The task is to find the pressure that brings the minimum direct gap of Al2GaInN4 (I-4) to 2.446 eV, within 0.020 eV. Each run uses LDA in ABINIT. The geometries rest on a prior relaxation with PBEsol, a different method from the one used for the values. Only the settings 0, 2.5, 5, 7.5 and 10 GPa are available for this search.

The initial setting is 0 GPa, and the result is 2.132 eV.

The opening run takes the outermost setting and falls short of the target. No setting lies further out, so the next candidate is 5 GPa. It gives 2.289 eV.

The last two runs, joined by a straight line, point to about 10.0 GPa. The search takes 10 GPa, the nearest available, and obtains 2.433 eV.

This result is close enough to 2.446 eV, and the search ends after three runs.